Finding a wanted elastic constant C44 among crystals that contain tantalum

I sought, among 10 crystals that contain tantalum, a crystal with an elastic constant C44 of 121 GPa within 6 GPa. The elastic constant C44 was computed with PET-OMat-S in UPET, one candidate at a time.

For each candidate I already have the formation energy from previous calculations, which the following table lists.

| candidate | structure | formation energy (eV/atom) |
|---|---|---|
| HfTaVC3 | P-3m1 | −0.6853 |
| TaAl3Ni2 | P4/mmm | −0.5298 |
| Ta2CoCu | P4/mmm | 0.0042 |
| Ta2VN3 | P-6 | −1.0657 |
| TiTaNb2N4 | P4mm | −1.1624 |
| TaPt2Mo5 | P-4m2 | −0.1872 |
| Ta4V6GaSi | P-3m1 | −0.2551 |
| Ta8Cr | I4/mmm | 0.0245 |
| TaV2N3 | P-6m2 | −1.1674 |
| Ta7Cu6 | R-3m | 0.0222 |

Among crystals that contain tantalum, a higher formation energy has mostly gone together with a lower elastic constant C44 in earlier results, and I let this guide my choice. The first candidate is Ta7Cu6, with an elastic constant C44 of 67 GPa. As the value is too low, I went on to TaAl3Ni2, whose formation energy of −0.5298 eV/atom is lower. The calculation gives 119 GPa. This crystal is the one sought, and two runs were enough to find it.